Which of 10 crystals that contain nitrogen has a minimum direct gap of 1.960 eV, within 0.100 eV? We calculate the minimum direct gap with LDA in CP2K, one candidate at a time. Before these calculations, the crystal structures had been relaxed with a different method, PBEsol. Here is the mean atomic mass of each candidate, known before the search begins.

| candidate | structure | mean atomic mass (u) |
|---|---|---|
| YSc2Ga3N6 | P3m1 | 39.34 |
| Sc4AlGaN6 | P4/nmm | 30.05 |
| Al6GaInN8 | Pm | 28.66 |
| YSc4In2N7 | Cm | 42.60 |
| Al3In2N5 | R3m | 38.06 |
| Si3Ge3N8 | Pm | 29.59 |
| Al5GaN6 | P3m1 | 24.06 |
| Sc2GaN3 | P-3m1 | 33.61 |
| Sc6AlInN8 | P-42m | 32.72 |
| Sc3Al2InN6 | Cm | 32.31 |

A useful pattern from earlier results: among crystals that contain nitrogen, a higher mean atomic mass mostly comes with a smaller minimum direct gap. We will use this as a guide. First up is Al6GaInN8, for which we obtain 2.567 eV. To bring the value down toward the target, we try Sc3Al2InN6, with a higher mean atomic mass of 32.31 u. The result is 1.921 eV. This crystal matches the target closely enough, and the search is complete.